**Finding the biaxial strain in the (001) plane that gives WMo3S8 (Pmm2) the wanted minimum direct gap**

We looked for the biaxial strain in the (001) plane at which the minimum direct gap of WMo3S8 (Pmm2) comes to 1.501 eV, give or take 0.005 eV. All runs were done with LDA in SIESTA 5.4.2. All geometries were relaxed with PBE+D3(BJ) first, and the values here were calculated on those. Keep in mind that results exist only at 0, +0.8, +1.6 and +2.4 %.

At 0 %, the first result is 1.427 eV. At the end of the range, the first run gave a value that is too low. That leaves settings on one side only. Next is +1.6 %, which gives 1.499 eV. That result is within the tolerance, which ends the search.